Which of the point defects in crystals that contain chromium has the wanted maximum gap near the Fermi level

I want to find which of 14 point defects in crystals that contain chromium has a maximum gap near the Fermi level of 0.8 eV, within 0.1 eV. I calculate the maximum gap near the Fermi level one candidate at a time with PBEsol in VASP 6.6.1.

From earlier calculations I already have the distance to the site's neighbours for every candidate, listed below.

```
candidate  crystal structure                             defect  mean distance to neighbours (Å)
CrAgSe2                  R3m         Cu-doped, cell of 28 atoms                           2.4993
K3NaCr2O8              P-3m1                           12.5% Br                           2.3333
NaCrS2                  R-3m                            7.14% P                           2.3256
NaLiCrO4                Cmcm          V-doped, cell of 28 atoms                           1.7121
Li3CrO4               Pmn2_1                            12.5% F                           1.9059
ZnCr2O4             I4_1/amd         In-doped, cell of 28 atoms                           2.0782
MgCrO4                  Cmcm                             25% Nb                           1.8383
CrGeTe3                    –  Ga-doped, sheet, cell of 30 atoms                           2.8276
CrCuS2                   R3m         Pb-doped, cell of 28 atoms                           2.7823
CrF3                    R-3c                             25% Zn                           2.0131
NaCrSe2                 R-3m                           14.3% Mg                           2.6890
LaCrO3                  R-3c         Ba-doped, cell of 40 atoms                           2.7388
LiCrPBr                 P3m1          S-doped, cell of 36 atoms                           2.5512
KCrAs2S7                  C2         Te-doped, cell of 33 atoms                           2.6441
```

Earlier results for point defects in crystals that contain chromium show that those with a larger distance to the site's neighbours mostly have a smaller maximum gap near the Fermi level. I use this to guide the choice.

The first run, on NaCrS2 with 7.14% P, gives 0.6 eV.

That is too low, so I take a crystal with a smaller distance to the site's neighbours: In-doped ZnCr2O4, with 2.0782 Å. It gives 0.8 eV.

I stopped here, since this crystal fits the target of 0.8 eV.